For VInC2 (P6_3mc), runs with PBEsol in Quantum ESPRESSO were used to locate the thickness of a film with (10-10) faces that gives a mean nearest-neighbour distance of 1.9438 Å ± 0.0005 Å. The search is restricted to the computed settings, namely 5.9, 8.9, 11.8 and 14.8 Å.

The run at 11.8 Å, the first of the series, gives 1.9448 Å. Being too high, the result calls for a second run. With no direction known from one run, 5.9 Å is chosen, giving 1.9684 Å. The last step moved away from the target, so the next run is made on the other side, at 14.8 Å. It gives 1.9435 Å. The search therefore ends, having required three runs in total.